## Solving for the biaxial strain in the (0001) plane at which WMoN2 (P-3m1) reaches a target mean nearest-neighbour distance

The question is at which biaxial strain in the (0001) plane the mean nearest-neighbour distance of WMoN2 (P-3m1) reaches 2.180 Å. A tolerance of 0.001 Å is allowed. Calculations with PBE in Quantum ESPRESSO answer it. Only the following settings can be computed: -1.5, -1, -0.5 and 0 %.

The first run is at 0 %. It gives 2.183 Å. The value so far is too high. We know that stretching a crystal usually moves its atoms apart. The next setting is therefore -0.5 %. It gives 2.180 Å. This is close enough. The search is complete after two runs.